This search looks for the pressure that gives SrLa2Sn3O9 (P-3m1) a lattice parameter a of 5.914 Å ± 0.008 Å. The runs are made with PET-OMat-S in UPET 0.3.1. The available settings are limited to 0, 2.5, 5 and 10 GPa.

The first run is at 0 GPa and gives 5.973 Å. So far the value is too high. It is known that pressure usually shortens the lattice parameters. This points to 2.5 GPa as the next setting. The result is 5.929 Å. The last step went the right way, but not far enough. The next run goes further, to 10 GPa. It gives 5.813 Å. The runs at 2.5 GPa and 10 GPa bracket the target. The next run is at 5 GPa, which lies between the two. It gives 5.888 Å. The settings 2.5 GPa and 5 GPa are neighbours. The target 5.914 Å lies between their results. Neither result is within the tolerance. The closest is 2.5 GPa, with 5.929 Å. A straight line between the two results reaches 5.914 Å at about 3.4 GPa.